We seek the biaxial strain in the (010) plane at which MgCd5S6 (Cm) has a band gap of 2.406 eV, to within 0.004 eV. The band gap is calculated with HSE06 using the unnamed code. All structures had been relaxed with r2SCAN before these calculations were made. Consider only -3.6, -2.4, -1.2 and 0 %, since runs at any other setting are not possible here.

The first run, at 0 %, gives 2.444 eV. The first value is too high, and it was obtained at an end of the range. Only one direction is left. Setting -1.2 % gives 2.436 eV. Right direction, too small a step. At -3.6 % the calculation gives 2.363 eV. A linear estimate based on the last two runs gives about -2.2 %. At -2.4 %, the nearest available setting, the result is 2.409 eV. The tolerance is satisfied, and the search is complete.

All runs are tabulated below in the order performed.

```
strain (%)  band gap (eV)
0                   2.444
-1.2                2.436
-3.6                2.363
-2.4                2.409
```